The question for Ga3AlAs4 (Cm) is this: at which thickness of a film with (010) faces does its ionisation energy come to 5.60 eV, within 0.02 eV? Calculations with SCAN in GPAW 26.7.0 will tell us. The crystal structures used here had been relaxed beforehand with PBE. In answering this, we are restricted to the settings at which a run can be made, namely 4.1, 6.1, 8.1 and 10.2 Å.

Our first run is made at 10.2 Å and returns 5.42 eV. A value that is too low at an end of the range tells us which way to go, since settings exist on one side only. The next step is 6.1 Å, and this run gives 5.59 eV. This meets the target of 5.60 eV within the tolerance, which brings the search to an end.